The aim here is to find the strain along [11-20] under uniaxial stress at which the uniaxial stress of WP (WC type) reaches -2.98 GPa, within 0.60 GPa. This is done with calculations using PBE in VASP 6.6.1. No settings other than -2, -1, +1 and +2 % can be used in the calculations.

The value at +2 %, the first setting tried, is 5.27 GPa. At this stage the value is too high. Since more stretching needs more tensile stress, the search moved to +1 %, and the calculation there gave 2.72 GPa.

From the last two runs, a straight line would reach the target near -1.2 %. Since the nearest available setting is -1 %, the next run uses it and gives -2.90 GPa. This meets the target of -2.98 GPa within the tolerance, and the search ends.